Here the target is a band gap of 1.78 eV, within 0.08 eV. There are 11 crystals that contain magnesium to choose from. We work through them one at a time with PBEsol+D3 in GPAW. Structural relaxation was done first, with r2SCAN, not with the method used for the values here. The known values of mean atomic mass for the candidates are as follows.

```
candidate      structure  mean atomic mass (u)
MgCdO2              P3m1                 42.18
MgZn3Te4           P-43m                 91.36
Sr2MgPb2O7       P-42_1m                 60.49
MgTe         zinc blende                 75.95
Mg2InTl            F-43m                 91.95
Sr2MgSn2O7       P-42_1m                 45.75
Mg3ZnTe4           P-43m                 81.09
MgCd5Te4Se2         P3m1                104.56
Mg3CdO4            P-4m2                 31.17
MgZnTe2              R3m                 86.22
Mg3ZnGe2O8          R-3m                 29.40
```

We use a rule from earlier results for crystals that contain magnesium. A higher mean atomic mass usually comes with a smaller band gap. This guides the choice.

1. First up is MgZn3Te4, with a result of 1.27 eV.
2. The value falls short. We choose MgTe next, since its mean atomic mass, 75.95 u, is lower. It gives 2.32 eV.
3. Drawing a straight line through the last two results suggests a mean atomic mass of about 83.88 u. Next is MgZnTe2, which comes nearest with 86.22 u. It returns 1.26 eV.
4. A straight line through the last two results puts the target at a mean atomic mass of about 81.18 u. Of the candidates left, Mg3ZnTe4 comes nearest, at 81.09 u, and it gave 1.80 eV.

That matches 1.78 eV. The search ends after four runs.